The search covers 11 crystals of three elements. The goal is a Fermi velocity of 7.8 ×10⁵ m/s within 0.2 ×10⁵ m/s, calculated for each candidate in turn with PBE in Quantum ESPRESSO 7.5. You start from structures that were already relaxed with LDA. Here is the known mean atomic mass of each candidate.

\begin{tabular}{lrr}
\hline
candidate & structure & mean atomic mass (u) \\
\hline
Nb2AsP & Imm2 & 73 \\
NiIrSi2 & P4mm & 77 \\
ZrNbN2 & P3m1 & 53 \\
TaNbC2 & P-6m2 & 74 \\
VBC & P-6m2 & 25 \\
NiPtSi2 & P4mm & 77 \\
NiPdSi2 & P4mm & 55 \\
AgAu2Sn & P-6m2 & 155 \\
TaWMo & Fmm2 & 154 \\
TaNbP2 & P3m1 & 84 \\
In2SbP & Cm & 96 \\
\hline
\end{tabular}

Past results for crystals of three elements guide the search. In these crystals a higher mean atomic mass mostly means a higher Fermi velocity.

The search begins with NiIrSi2. The calculation yields a Fermi velocity of 4.4 ×10⁵ m/s. That is too low, so the next candidate has a higher mean atomic mass: TaWMo, with 154 u. It gives 7.9 ×10⁵ m/s. That matches the target of 7.8 ×10⁵ m/s, and the search ends after two runs.